# Finding the wanted formation energy among crystals of space group R3c

The task is to find, among 11 crystals of space group R3c, one whose formation energy is -2.83 eV/atom, within 0.09 eV/atom. I calculate candidates one by one with PBE in Quantum ESPRESSO. We already have the volume per atom for every candidate from earlier calculations. They are:

```
candidate  volume per atom (Å³)
Ag3BiSe3                 25.655
Ag3AsSe3                 24.960
LiNbS3                   19.641
AlInS3                   19.933
TiCrSe3                  20.228
CrInO3                   11.258
ScBiO3                   14.078
GaInS3                   20.755
Ag3SbSe3                 25.955
TiAlO3                    9.716
Ag3PSe3                  24.594
```

For crystals of space group R3c, earlier results show the volume per atom and the formation energy mostly rising together. I use this to pick the next candidate.

1. My first calculation is for LiNbS3 and gives -0.94 eV/atom.
2. Since the result lies above the target, I pick TiAlO3, whose volume per atom is smaller at 9.716 Å³. It gives -2.81 eV/atom.

So the answer is TiAlO3, with -2.81 eV/atom.